Target for ScN (rock salt): a volume per atom of 10.843 Å³, within 0.010 Å³. I vary the pressure and calculate each setting with PBEsol in the unnamed plane-wave code. The settings available to me are 0, 2, 4 and 6 GPa, and no others.

Starting point: 2 GPa, giving 11.033 Å³. The value so far is too high. Since pressure lowers the volume per atom, I moved to 4 GPa, which gives 10.936 Å³. The linear estimate from the last two runs is about 5.9 GPa. Nearest setting available: 6 GPa. Result: 10.842 Å³. That is within the tolerance, so I stop here after three runs.